In this example we ask which of 10 films with (100) faces has a minimum direct gap of 0.98 eV, within 0.10 eV. The minimum direct gap is calculated for one candidate at a time, using PBE in VASP. The table below lists the mean nearest-neighbour distance of each candidate, as known from earlier calculations.

| candidate | crystal structure | film | mean nearest-neighbour distance (Å) |
|---|---|---|---|
| NaZnSb(100) | – | 9 Å, Zn at the surface | 2.852 |
| In3SbAsP(100) | Imm2 | 4.4 Å | 2.609 |
| MgTa2O6(100) | P4_2/mnm | 9.5 Å | 1.932 |
| YInN2(100) | P4/nmm | 6.9 Å | 2.258 |
| TiO2(100) | rutile | 9.3 Å | 1.856 |
| Al6Ga4Sb5As5(100) | – | 8 Å, Sb at the surface | 2.498 |
| Al2O3(100) | C2/m | 17.4 Å | 1.801 |
| Al3Ga2Sb4As(100) | Imm2 | 8.7 Å | 2.622 |
| SnPbSe2(100) | P4/nmm | 4.3 Å | 2.818 |
| CdSO4(100) | Pmn2_1 | 13.2 Å | 1.619 |

Earlier results for films with (100) faces show that those with a larger mean nearest-neighbour distance mostly have a smaller minimum direct gap. We use this trend to guide our choice. For the first run we choose MgTa2O6(100), and obtain 3.25 eV. We are above the target, so we look for a larger mean nearest-neighbour distance. The choice falls on In3SbAsP(100), with 2.609 Å, which gives 0.96 eV. This crystal therefore meets the target of 0.98 eV, and the search is complete. It took two runs.